We seek, among 14 crystals that contain bromine, a crystal with an effective hole mass of 0.274 mₑ. A deviation of 0.050 mₑ is accepted. Each candidate is calculated separately with WC, using FLEUR. Each structure had first been relaxed with a different method, PBEsol. We begin with known results. Earlier calculations provide the band gap of each candidate, as listed below.

```
candidate          structure  band gap (eV)
TlPbBr3     cubic perovskite            1.4
LiBr                wurtzite            4.8
TlBr               CsCl type            1.6
K4BrCl3                 R-3m            4.6
K4I2BrCl              I4/mmm            3.6
K4IBr2Cl              I4/mmm            3.9
CsNaPb2Br6            P4/mmm            1.5
KBr                CsCl type            4.0
YTlBr4                  Cmmm            2.8
Ca2PBr                  R-3m            1.4
RbCaBr3     cubic perovskite            4.1
NaBr               rock salt            4.1
Ca2AsBr                 R-3m            1.3
RbCdBr3     cubic perovskite            0.7
```

Earlier results for crystals that contain bromine show a pattern. Those with a larger band gap mostly have a larger effective hole mass. This guides the choice of candidates.

1. We begin with NaBr. The result is 0.963 mₑ.
2. The result lies above the target. We therefore turn to a crystal with a smaller band gap: TlBr, at 1.6 eV. Its value is 0.307 mₑ.

This is the crystal we were looking for.